A crystal with a target band gap from a set of crystals that contain zinc

We screen 15 crystals that contain zinc for a band gap of 1.028 eV, within 0.100 eV, calculating one candidate after another with PBEsol in GPAW. Earlier calculations provide the mean nearest-neighbour distances below for the candidates.

| candidate | structure | mean nearest-neighbour distance (Å) |
|---|---|---|
| CaZn3O4 | P3m1 | 1.990 |
| HfZnCdPd | Pmmm | 2.797 |
| MgZrZnRu | F-43m | 2.772 |
| ZnNiW6 | Pm-3 | 2.523 |
| Zn4As2S | P3m1 | 2.322 |
| MgZnS2 | P-4m2 | 2.361 |
| ZnHg3 | Cu3Au type | 3.089 |
| ZnPbS2 | P3m1 | 2.440 |
| Mg2ZnO3 | P-3m1 | 2.109 |
| Zn3CdS4 | P-43m | 2.352 |
| MgZn2 | C2/c | 2.718 |
| ZnCd3Se3S | Cm | 2.503 |
| MgZn2HgTe4 | I-42m | 2.677 |
| ZnCu2SiTe4 | Aem2 | 2.530 |
| ZnSiO3 | R-3c | 1.702 |

The choice is guided by earlier results for crystals that contain zinc: where the mean nearest-neighbour distance is larger, the band gap is mostly smaller.

The band gap of Zn4As2S, the first candidate, comes out as 0.000 eV. The result is too low. Next is CaZn3O4, whose mean nearest-neighbour distance is smaller (1.990 Å), giving 1.026 eV. The result is within tolerance, and the search ends with this crystal after two runs.